We search 14 crystals that contain bismuth for an elastic constant C12 of 13.84 GPa. The tolerance is 2.00 GPa. Candidates are calculated one at a time with PBE in GPAW. Earlier calculations give the volume per atom of each candidate. The table lists these values.

<table>
<tr><th>candidate</th><th>volume per atom (Å³)</th></tr>
<tr><td>Li3LaBiP (P3m1)</td><td>21.23</td></tr>
<tr><td>K3Bi (P6_3/mmc)</td><td>46.01</td></tr>
<tr><td>NaBi (P4/mmm)</td><td>29.05</td></tr>
<tr><td>BaLiBi (P-62m)</td><td>34.28</td></tr>
<tr><td>YBi (rock salt)</td><td>31.66</td></tr>
<tr><td>KHf2BiO6 (P4/mmm)</td><td>14.18</td></tr>
<tr><td>BaAgBi (P6_3/mmc)</td><td>34.27</td></tr>
<tr><td>Ba2NbBiO6 (Fm-3m)</td><td>16.27</td></tr>
<tr><td>YPdBi (half-Heusler)</td><td>25.30</td></tr>
<tr><td>K2NbBiO6 (Fm-3m)</td><td>13.93</td></tr>
<tr><td>ScBi (rock salt)</td><td>27.36</td></tr>
<tr><td>Mg3Bi (Cu3Au type)</td><td>24.49</td></tr>
<tr><td>LaBi (rock salt)</td><td>36.94</td></tr>
<tr><td>NiPdBi2 (P-3m1)</td><td>21.51</td></tr>
</table>

Earlier results on crystals that contain bismuth help here. Where the volume per atom is larger, the elastic constant C12 is mostly lower. The next candidate is chosen on this basis.

We start with YPdBi. The result is 55.40 GPa. We are above the target. We pick a crystal with a larger volume per atom. That is K3Bi, with 46.01 Å³, and it gives 9.60 GPa. The last result is too low. So the next candidate has a smaller volume per atom: LaBi, at 36.94 Å³. It gives 13.47 GPa. This is the crystal we were looking for. Its result matches the target, 13.84 GPa.